The task is to find the pressure at which TiWO5 (I4mm) has a minimum direct gap of 0.582 eV, within 0.009 eV. The runs use LDA in GPAW 26.7.0. The crystal structures were relaxed beforehand with another method, PBE. Runs can be done only at 0, 3, 6, 9 and 12 GPa.

Starting at 12 GPa, the result is 0.672 eV. Result of the first run: too high, at an extreme setting. That leaves the settings on one side only. Next: 9 GPa, which gives 0.622 eV. From the last two runs, a linear estimate gives about 6.6 GPa. Of the settings available, 6 GPa is nearest: 0.578 eV. Since this lies within the tolerance of the target value, no further runs are needed.